Here it is shown how one of 14 sheets that contain iodine can be found with a band gap within 0.09 eV of 0.67 eV. Each calculation is made with rev-vdW-DF2 in VASP and covers a single candidate. Earlier calculations have provided the mean nearest-neighbour distance of all candidates. They are collected in the following table.

| candidate | form | mean nearest-neighbour distance (Å) |
|---|---|---|
| PbIF | single layer | 2.8308 |
| FeCoPI | single layer | 2.2431 |
| Fe2AsI | 4 layers | 2.4804 |
| Cr2SbIBr2 | single layer | 2.5920 |
| GeSnPI | single layer | 2.6482 |
| CoNiAsI | 2 layers | 2.3339 |
| CoNiI4 | 2 layers | 2.6572 |
| LuTlPI | turned 180°, Tl over Lu | 2.8616 |
| CrPI | 2 layers | 2.5026 |
| BiSbS2I2 | 2 layers | 2.7764 |
| La2GeI2 | 2 layers | 3.1605 |
| MnNiI2Cl2 | single layer | 2.5583 |
| TlI | 4 layers | 3.3194 |
| Mg3ICl5 | single layer | 2.5518 |

Among sheets that contain iodine, a larger mean nearest-neighbour distance has mostly been found together with a larger band gap in earlier results. The search is guided by this rule.

A value of 0.00 eV is obtained for CoNiAsI, the first candidate. The value is too low. The next candidate is therefore Fe2AsI, whose mean nearest-neighbour distance of 2.4804 Å is larger, and 0.00 eV is found for it. A larger mean nearest-neighbour distance should bring the value up, so GeSnPI is chosen, with 2.6482 Å. Its result is 1.10 eV. A linear estimate from the last two results gives a mean nearest-neighbour distance of about 2.5826 Å for the target. Among those left, Cr2SbIBr2 is nearest with 2.5920 Å. It gives 0.00 eV. Here a search is seen to end without a result. The guiding rule and the values obtained so far suggest that the wanted mean nearest-neighbour distance lies between 2.5920 Å and 2.6482 Å. However, no remaining candidate has a mean nearest-neighbour distance in this window, so no further run is made. The closest value, 1.10 eV, belongs to GeSnPI.